## Target mean nearest-neighbour distance for HfTeSe (single layer): search over the biaxial strain in its plane

This page records a search for the biaxial strain in its plane that gives HfTeSe (single layer) a mean nearest-neighbour distance of 2.7745 Å, within 0.0010 Å. All runs were made with PBE in GPAW. The runs are restricted to 0, +1.2, +2.4 and +3.6 %.

The first run is made at 0 %, and 2.7562 Å is obtained.

Because stretching a crystal usually moves its atoms apart, a value that is too low indicates on which side the next setting should lie. The setting +1.2 % was taken and yielded 2.7656 Å.

About +2.3 % is obtained as a linear estimate from the last two runs. +2.4 % is the nearest setting available, and 2.7743 Å is found there.

The result lies close enough to the target, and no further runs are needed. In total, three runs were made.